## Identifying a crystal with a specified transverse speed of sound among crystals that contain boron

This section reports on a search among 13 crystals that contain boron for one with a transverse speed of sound of 2.1 km/s, with a tolerance of 0.1 km/s. Each candidate is calculated in turn with LDA in CP2K 2026.2. Earlier calculations give the following values of the volume per atom for the candidates.

\begin{tabular}{lr}
\hline
candidate & volume per atom (Å³) \\
\hline
In4BAsP4 (Imm2) & 22.26 \\
InBP2 (R3m) & 17.55 \\
B4Sb3As (P-43m) & 16.36 \\
AlBAs2 (R3m) & 17.68 \\
B4As3N (P-43m) & 11.09 \\
B3SbAsP (P3m1) & 13.98 \\
Sc3InB (Pm-3m) & 19.22 \\
B4SbAsP2 (Pmm2) & 13.17 \\
GaBSbP (P3m1) & 18.58 \\
AlInBSb3 (Cc) & 25.80 \\
B2Te5 (I4/m) & 25.31 \\
Al3BP2N2 (P-4m2) & 12.52 \\
InBP2 (P-4m2) & 17.25 \\
\hline
\end{tabular}

Within crystals that contain boron, earlier results suggest that the transverse speed of sound is mostly lower where the volume per atom is larger. The candidates are chosen with this in mind.

The search started from InBP2 (P-4m2), for which the calculated transverse speed of sound is 3.3 km/s. Because the result is too high, a candidate with a larger volume per atom followed, namely In4BAsP4 with 22.26 Å³. The calculated value is 2.5 km/s. The last two results, taken on a straight line, point to a volume per atom of approximately 24.77 Å³. This is best matched among the remaining crystals by B2Te5, with 25.31 Å³. The result was 2.1 km/s. This crystal meets the requirement, and the search is accordingly closed.